The aim is the strain along [0001] under uniaxial stress at which Hg (P6/mmm) has a transverse strain of 0.401 %, to within 0.050 %. Calculations use PET-MAD-S 1.6 in UPET. The available settings are -1.6, -0.8, +0.8 and +1.6 %. No other setting can be run.

At −0.8 %, the first calculation gives 0.283 %. It is known that a crystal that is stretched in one direction usually shrinks across it. Because the current value is too low, the next run used −1.6 % and obtained 0.511 %. Between the adjacent settings −1.6 % and −0.8 % the result crosses 0.401 %, but neither lands within the tolerance, so no available setting fits. The nearest result is 0.511 %, from −1.6 %. A straight line through both results meets the target at roughly −1.21 %.